### Candidates among crystals of space group P-3m1 that contain sulfur for a set mean nearest-neighbour distance

Which of 12 crystals of space group P-3m1 that contain sulfur has a mean nearest-neighbour distance of 2.60 Å, within 0.02 Å? The mean nearest-neighbour distance is calculated for one candidate at a time with PET-MAD-S 1.6 in UPET 0.3.1. The mean atomic mass of each candidate is known in advance and given below.

| candidate | mean atomic mass (u) |
|---|---|
| TiAgS2 | 55 |
| Sn2PbS3 | 90 |
| Ca2SF2 | 30 |
| Ba3SeS2 | 93 |
| WMo2S9 | 55 |
| Sb3Se2S | 93 |
| ZnPb2S3 | 96 |
| Cd3Se2S | 88 |
| Ba2NbSbS6 | 68 |
| MgPb2S3 | 89 |
| P3Se2S | 47 |
| Ge2SnS3 | 60 |

In earlier results on crystals of space group P-3m1 that contain sulfur, the mean nearest-neighbour distance was mostly larger for those with a higher mean atomic mass. This trend guides the choice. Ba3SeS2 is calculated first and gives 3.23 Å. The value is too high. Moving to a lower mean atomic mass, we take Ca2SF2, whose mean atomic mass is 30 u, and obtain 2.44 Å. Drawing a straight line through the last two points gives a mean atomic mass of about 43 u for the target. P3Se2S, with 47 u, is the nearest remaining candidate and gives 2.60 Å. With this result, the crystal fits the target of 2.60 Å, and no further candidates are needed. The search took three runs.